# Finding the strain along [1-100] under uniaxial stress that gives Al2GaInN4 (P3m1) a chosen transverse strain

The aim is to find the strain along [1-100] under uniaxial stress at which Al2GaInN4 (P3m1) has a transverse strain of −0.122 %, within 0.030 %. The runs use PET-OMAD-S in UPET. Runs can be made at -1, -0.5, +0.5 and +1 % only.

The first run, at +1 %, gives −0.262 %. The result so far was too low. Since a crystal that is stretched in one direction usually shrinks across it, the next run used −0.5 %. It gave 0.128 %.

A linear estimate from the last two runs puts the target near +0.46 %. The closest setting is +0.5 %, which gives −0.133 %. The value is within the tolerance of the target, so the search stopped.